For Ga2In2AsP3 (R3m), we looked for the strain along [0001] under uniaxial stress at which the volume per atom was 23.35 Å³, give or take 0.02 Å³. We ran PBEsol in VASP at one setting after another. We restricted ourselves to 0, +1, +2 and +3 %, because no calculations could be carried out at any other setting.

At +1 %, the first calculation gave 23.50 Å³. We were too high at this stage. Since stretching a crystal usually gives it more volume, we moved to 0 %, on the side that should correct this. That run gave 23.36 Å³. This was close enough. The setting 0 % gave 23.36 Å³, and the search was finished after two runs.